The aim is to find the biaxial strain in the (110) plane that brings the density of Al2CdS4 (I-4) to 3.057 g/cm³, within 0.008 g/cm³. This is done by a sequence of calculations with rev-vdW-DF2 in CP2K 2026.2. The settings open to calculation are restricted to -1, 0, +1 and +2 %.

The first run, at 0 %, gives 3.112 g/cm³. The value obtained so far is too high. Since stretching a crystal usually lowers its density, the next run is made at +1 %, which gives 3.072 g/cm³.

The change was in the right sense but insufficient. A run further on, at +2 %, follows and yields 3.030 g/cm³. Neither +1 % nor +2 % gives a result within the tolerance, even though these two neighbouring settings bracket the target of 3.057 g/cm³. The closer of the two is +1 %, with 3.072 g/cm³. By linear interpolation, the target would be met at about +1.4 %.

For reference, the runs are summarised below in the sequence in which they were made.

```
strain (%)  density (g/cm³)
0                     3.112
1                     3.072
2                     3.030
```